Among 12 crystals that contain hafnium, one with a volume per atom of 16.53 Å³ is sought. The tolerance is 0.50 Å³. Candidates are calculated one after another with PET-OMat-S in UPET 0.3.1. The table below lists the known mean atomic mass of each candidate.

| candidate | mean atomic mass (u) |
|---|---|
| HfWO4 (P4/nmm) | 71 |
| HfPdRuSi2 (I-4m2) | 88 |
| HfPbO3 (P4mm) | 87 |
| HfTiVN3 (I4mm) | 53 |
| Hf2V4C5 (R-3m) | 56 |
| Zr2HfPb3Se9 (P3m1) | 113 |
| ZrHf3 (Pmm2) | 157 |
| Hf2InN3 (Immm) | 86 |
| HfO2 (I4/m) | 70 |
| LiMg14Hf (Amm2) | 33 |
| Hf2TiNbO8 (C2/m) | 52 |
| Hf2TiWO8 (Cmm2) | 60 |

Among crystals that contain hafnium, a higher mean atomic mass mostly goes with a larger volume per atom. The search uses this to pick candidates.

Candidate 1 is Hf2TiWO8, with a volume per atom of 12.13 Å³. The target is higher than this. A higher mean atomic mass is needed. Hf2InN3, with 86 u, yields 12.22 Å³. The value is below the target. The next candidate should have a higher mean atomic mass. Zr2HfPb3Se9 has 113 u, and it gives 30.46 Å³. A straight line through the last two results puts the target at a mean atomic mass of about 92 u. Among the remaining candidates, HfPdRuSi2 comes nearest, at 88 u. It gives 15.57 Å³. The search ends without a match. The results so far place the wanted mean atomic mass between 88 u and 113 u. None of the untried candidates has a mean atomic mass in that range. The closest result is that of HfPdRuSi2, at 15.57 Å³. The search used four runs in total.